Question: which of the 14 crystals that contain iridium has a Grüneisen parameter of 3.0, within 0.1? The Grüneisen parameter is calculated with PBEsol in VASP 6.6.1, one candidate at a time.

Formation energy of the candidates, from earlier calculations:

```
candidate            formation energy (eV/atom)
Al2CuIr (P-6m2)                         -0.3647
Y3Ag2Ir (P-3m1)                         -0.5172
Ga2IrRu (Heusler)                       -0.4245
AlCuIr2 (P4/mmm)                        -0.3605
BaIr2P2 (I4/mmm)                        -0.8977
LiAl2Ir (Heusler)                       -0.7249
CuIr (WC type)                           0.1450
TiAlCuIr (F-43m)                        -0.6597
TaIr3 (Cu3Au type)                      -0.6924
Ir2P (antifluorite)                     -0.4344
IrW (Pmma)                              -0.3172
AgIr3 (Cu3Au type)                       0.4771
Y4CuIr3 (Im-3m)                         -0.6606
Li2GaIr (F-43m)                         -0.3965
```

The choice is guided by earlier results for crystals that contain iridium, in which those with a higher formation energy mostly also have a larger Grüneisen parameter.

1. Run 1, Al2CuIr: 2.0.
2. Since the last result is too low, the next candidate has a higher formation energy: AgIr3, at 0.4771 eV/atom, giving 3.0.

The target is 3.0, and this crystal meets it. Total: two runs.